On the pressure required for a given change in volume per atom of SnPb3S4 (Cmmm)

Calculations with r2SCAN, performed in VASP 6.6.1, are used to determine the pressure at which SnPb3S4 (Cmmm) attains a change in volume per atom of -6.708 %, to within 0.300 %. The set of settings at which calculations were possible is limited to 1.5, 3, 4.5 and 6 GPa.

The first calculation, at 1.5 GPa, gives -2.440 %. A value that is too high at an extreme setting leaves only one direction open. Accordingly, 3 GPa was examined next, and it gave -4.809 %. A straight line through the last two results reaches the target at about 4.2 GPa. The nearest available setting is 4.5 GPa, which gives -6.734 %. This meets the target: at 4.5 GPa, the value is -6.734 %.